# Ga2SeS (single layer): solving for the biaxial strain in its plane that yields a given ionisation energy

The question here is at which biaxial strain in its plane the ionisation energy of Ga2SeS (single layer) reaches 5.742 eV, within 0.005 eV. We answer it with PBE calculations in GPAW 26.7.0 with local orbitals. Only the following settings are available for runs: 0, +1, +2 and +3 %.

To begin, we calculate at +2 %. The result is 5.709 eV. That is too low, and one run does not tell us which way to go, so we try +3 % next. It gives 5.679 eV.

Drawing a straight line through the last two points puts the target near +0.9 %. We run at +1 %, the closest setting we can use, and get 5.745 eV. Since the value is within the tolerance, the workflow stops at this point.